Transverse speed of sound of Mn3Ge (Pm-3n) as a function of share of Mn replaced by Nb

For Mn3Ge (Pm-3n), the transverse speed of sound depends on the share of Mn replaced by Nb. Using PET-OMat-S in UPET, we search for the share of Mn replaced by Nb that gives 2.98 km/s, within 0.02 km/s. Consider only 0, 66.7, 83.3 and 100 %, since runs at any other setting are not possible here.

A first calculation at 83.3 % gives 2.92 km/s. The first value lies below the target. A second run at 66.7 % is needed to find the direction, and it yields 2.98 km/s. The tolerance is satisfied, and the search is complete.